A search among crystals of space group R-3m for a crystal with a given volume per atom

The volume per atom of 10 crystals of space group R-3m is to be calculated with PBEsol in SIESTA, one candidate at a time, until one meets 13.69 Å³ within 0.70 Å³. For each candidate, the mean atomic mass is already available, as shown in the following table.

| candidate | mean atomic mass (u) |
|---|---|
| LaOF | 58 |
| Ta4WC5 | 97 |
| TlBiS2 | 119 |
| BaNi4O8 | 38 |
| TlSbS2 | 98 |
| Sc2GeS | 49 |
| Pb4Te3Se | 161 |
| Li3Fe3PtO8 | 34 |
| MgZnO2 | 30 |
| Mg4InSb | 56 |

For crystals of space group R-3m, earlier results indicate that the volume per atom is mostly larger where the mean atomic mass is higher, and the search made use of this.

For the first candidate, TlBiS2, the calculation gives 26.40 Å³. To bring the result down, we choose a crystal with a lower mean atomic mass, Mg4InSb at 56 u, which gives 26.22 Å³. This is too high, so a crystal with a lower mean atomic mass comes next: MgZnO2, whose mean atomic mass is 30 u. It gives 9.58 Å³. With the result too low, the search moves to Sc2GeS, whose mean atomic mass of 49 u is higher, and obtains 18.75 Å³. A straight line through the last two results puts the target at a mean atomic mass of about 39 u. Of the remaining candidates, BaNi4O8 comes closest (38 u), and it gives 13.25 Å³. Its value matches the target of 13.69 Å³ within the tolerance, so this crystal is the one the search was looking for.